Finding the pressure that gives ZrIr2MoSi2 (Pmc2_1) a chosen volume per atom

Which pressure gives ZrIr2MoSi2 (Pmc2_1) a volume per atom of 14.57 Å³, within 0.02 Å³? We find out by calculation with PBEsol in Quantum ESPRESSO. Only the settings 0, 2, 4 and 8 GPa are open to us.

We begin at 0 GPa. The result is 14.80 Å³. So far the value is too high. We know that pressure lowers the volume per atom. The search therefore moves to 4 GPa. The result is 14.58 Å³. The target was 14.57 Å³. This result lies within the tolerance, so we stop after two runs.